Screening crystals of three elements by band gap

Goal: a band gap of 6.08 eV, within 0.20 eV, among 14 crystals of three elements. Method: HSE06@PBE in GPAW, applied to one candidate after another. Structure relaxation was done separately, with r2SCAN. The candidates and their known mean atomic mass:

| candidate | structure | mean atomic mass (u) |
|---|---|---|
| YAlO3 | R32 | 33 |
| Ca2BrN | R-3m | 44 |
| Li9Bi2Sb | Immm | 50 |
| Hf3SnO8 | C222 | 65 |
| Mg2SeS | Fmmm | 40 |
| La2Br3Cl3 | P-3 | 78 |
| BNO4 | P3_121 | 15 |
| MgSnO3 | R-3 | 38 |
| InHO2 | Pmn2_1 | 37 |
| GaAl3N4 | Pm | 26 |
| LuTaO4 | P-4m2 | 70 |
| Ba2BrN | R-3m | 92 |
| ZnCd4Te5 | Imm2 | 115 |
| Zn2TeS | P3m1 | 73 |

We know something from earlier results. In crystals of three elements, the band gap is mostly smaller when the mean atomic mass is higher. The search uses this.

First candidate: La2Br3Cl3, with a band gap of 5.87 eV. We are below the target. We pick a crystal with a lower mean atomic mass. That is Zn2TeS, with 73 u, and it gives 1.21 eV. The result for Zn2TeS moved away from the target, against the rule of thumb. So the mean atomic mass is not all that counts. The search continues. We are below the target. We pick a crystal with a lower mean atomic mass. That is BNO4, with 15 u, and it gives 7.94 eV. Drawing a straight line through the last two results gives about 31 u for the mean atomic mass. Of those left, YAlO3 (33 u) is nearest: 5.98 eV. The target was 6.08 eV. This crystal meets it, so the search stops here.